### Finding a target density for Si (diamond) by varying the share of Si replaced by Sn

Our question is simple to state: what share of Si replaced by Sn brings the density of Si (diamond) to 5.477 g/cm³, to within 0.200 g/cm³? Calculations with PBEsol in SIESTA will tell us. Runs are available at 0, 37.5, 62.5, 75 and 100 % and at no other settings.

Starting at 37.5 %, the calculation returns 4.058 g/cm³. We are below the target, so we need a second point to see the trend. At 0 % we get 2.291 g/cm³. Drawing a straight line through the last two results, we expect the target near 68 %. We run at 62.5 %, the closest setting we can use, and get 4.814 g/cm³. From a linear estimate through the last two runs we get about 79 %, so we run at the nearest available setting, 75 %. It gives 5.116 g/cm³. A straight line through the last two runs reaches the target at about 90 %. The nearest available setting is 100 %, which gives 5.563 g/cm³. That result is close enough to 5.477 g/cm³, and we can stop.